## Screening of crystals of space group P-3m1 for a given bulk modulus

The goal is a crystal with a bulk modulus of 110 GPa, within 8 GPa. The candidates are 16 crystals of space group P-3m1. We compute them one after another with PET-OMat-S in UPET. Known values of the formation energy, from earlier calculations, are listed for each candidate in the table.

```
candidate     formation energy (eV/atom)
Cu2AuBi3                          0.0611
FeNi5                            -0.0077
HfTi2C3                          -0.8767
VFeAs2                           -0.2535
NiCu3Pt2                         -0.0727
Ni2RuGe6                         -0.1413
Cr5NiTe6                         -0.0662
CdNiSn2                          -0.1154
Fe3Co4Ni2Ge3                     -0.1388
NiAgSb2                          -0.1236
Ag2Pb3                            0.0871
Ta5AlC6                          -0.4805
Ti4Sn2CN                         -0.9429
Zr2MoN3                          -1.2726
Hf3Ti3Al2C4                      -0.7958
PdPtTe2                          -0.3054
```

Earlier results for crystals of space group P-3m1 show that a higher formation energy mostly goes with a lower bulk modulus. This trend guides the choice of candidates.

HfTi2C3 is calculated first. The result is 243 GPa.

This exceeds the target. The next candidate has a higher formation energy. We choose Ni2RuGe6, with -0.1413 eV/atom, which yields 112 GPa.

This crystal is therefore the one sought, and the search ends.